Among 10 crystals that contain tin, we look for one whose effective electron mass is 0.85 mₑ, to within 0.02 mₑ. Each candidate is calculated in turn with PBEsol, using the unnamed code.

The table below lists the minimum direct gap of each candidate, as known from earlier calculations.

\begin{tabular}{lrr}
\hline
candidate & structure & minimum direct gap (eV) \\
\hline
GaAgSnS4 & I-4 & 1.35 \\
TiSnPb2O6 & Pmm2 & 2.15 \\
GeSn3O8 & C2/m & 0.92 \\
BaHfSn2O7 & Imma & 2.22 \\
ZrSn2N4 & Pm & 0.77 \\
SiGeSn2O8 & P2/m & 1.46 \\
Mg3Al2SnO8 & Cm & 2.92 \\
Na2La2Sn3O10 & I4/mmm & 1.91 \\
TiSi3Sn2O12 & P2 & 3.44 \\
SnSiO4 & F-43m & 2.97 \\
\hline
\end{tabular}

In earlier results for crystals that contain tin, the crystals whose minimum direct gap is larger mostly have an effective electron mass that is larger. This trend guides the choice. The first candidate is Mg3Al2SnO8, whose effective electron mass comes out as 0.34 mₑ. The result lies below the target. We therefore turn to a crystal with a larger minimum direct gap, namely TiSi3Sn2O12 (3.44 eV), and obtain 0.84 mₑ. With this, the crystal that matches the target of 0.85 mₑ has been found.